### Finding the right biaxial strain in the (0001) plane for a chosen volume per atom in Pd3Pt3Si2Ge (P-62m)

At which biaxial strain in the (0001) plane does the volume per atom of Pd3Pt3Si2Ge (P-62m) reach 14.95 Å³, within 0.01 Å³? Calculations with r2SCAN in GPAW can answer this. Runs were possible at a fixed set of settings only. These were 0, +1.2, +2.4 and +3.6 %.

We start at +2.4 %. The result is 15.00 Å³. The current value is too high. Here the physics helps, since stretching a crystal usually gives it more volume. The next setting is therefore +1.2 %. It gives 14.95 Å³. That meets the target of 14.95 Å³, so the search is over.